This search uses PBEsol in VASP to calculate the density of 12 crystals of three elements, one at a time, until one comes to 8.63 g/cm³ within 0.20 g/cm³.

For every candidate, the mean atomic mass is known in advance, as the table shows.

| candidate | mean atomic mass (u) |
|---|---|
| Sr3Ga2Se6 (I4/mmm) | 80 |
| Cr8BC3 (P422) | 39 |
| ZnGeO2 (Pm) | 43 |
| LiMoS2 (R-3m) | 42 |
| Na2CO3 (C2/m) | 18 |
| HfTi4N5 (Immm) | 44 |
| NiReS4 (P2/m) | 62 |
| FeCoS2 (Imm2) | 45 |
| InNi3Sn2 (P6/mmm) | 88 |
| Pt8Si7Ge (Pm) | 114 |
| Zr2HfN3 (P-6m2) | 67 |
| Al4NiRu (I4/mmm) | 45 |

For crystals of three elements, earlier data suggest the mean atomic mass and the density mostly rise together: a higher mean atomic mass usually means a higher density. This steers the search.

Candidate one is HfTi4N5, and it gives 7.48 g/cm³. Below target. Next is NiReS4, chosen for its higher mean atomic mass (62 u), and it gives 6.92 g/cm³. The value for NiReS4 drifted away from the target despite its mean atomic mass. So mean atomic mass is not all that matters, and the search carries on. Since the value falls short, we turn to InNi3Sn2, with a higher mean atomic mass of 88 u. The result is 8.71 g/cm³. That is a match, which ends the search after three runs.